Picking one of the crystals that contain nitrogen by its refractive index at 589 nm with excitons

Out of 9 crystals that contain nitrogen, I wanted one whose refractive index at 589 nm with excitons came to 1.95 within 0.04. I ran HSE06+BSE calculations in VASP 6.6.1, one candidate after another. All structures had been relaxed with r2SCAN first, and the calculations here were done on those.

For every candidate the mean atomic mass was already available, as listed below.

| candidate | structure | mean atomic mass (u) |
|---|---|---|
| GaN | zinc blende | 41.87 |
| Y2AlGaN4 | P3m1 | 41.32 |
| LuScIn2N4 | P2/m | 63.20 |
| Si3GeN4O2 | P1 | 24.49 |
| GaN | NiAs type | 41.87 |
| Hf3N2O3 | Cmcm | 76.44 |
| Y2CN2O2 | P-3m1 | 35.69 |
| Ge2N2O | Cmc2_1 | 37.85 |
| GaAlN2 | Pmc2_1 | 31.18 |

For crystals that contain nitrogen, a higher mean atomic mass had mostly gone with a higher refractive index at 589 nm with excitons in earlier results. I chose candidates with that in mind.

The search began with Y2CN2O2, for which I got 2.04. The result was above the target, so the next candidate needed a lower mean atomic mass. I chose GaAlN2 (31.18 u), which gave 2.33. The step to GaAlN2 led away from the target, against expectation, so the mean atomic mass did not tell the whole story. The search continued. Since the value was too high, I went for Si3GeN4O2, with a lower mean atomic mass of 24.49 u. It came out at 1.96. That was within the tolerance of the target, so this crystal was the one I was looking for.